For Si2GeO6 (C222), we look for the biaxial strain in the (001) plane that gives a mean nearest-neighbour distance of 1.6354 Å within 0.0005 Å. The mean nearest-neighbour distance is calculated with PBEsol, using GPAW 26.7.0. The available settings are -2.4, -1.2, 0, +1.2 and +2.4 %. Values between them cannot be run.

Starting at +1.2 %, the calculation gives 1.6427 Å. The next run uses -1.2 % and gives 1.6376 Å. This choice follows from two facts: the value so far is too high, and stretching a crystal usually moves its atoms apart. The linear estimate from the last two runs is about -2.2 %. At -2.4 %, the nearest available setting, the result is 1.6354 Å. This result is within the tolerance, and the search ends after three runs.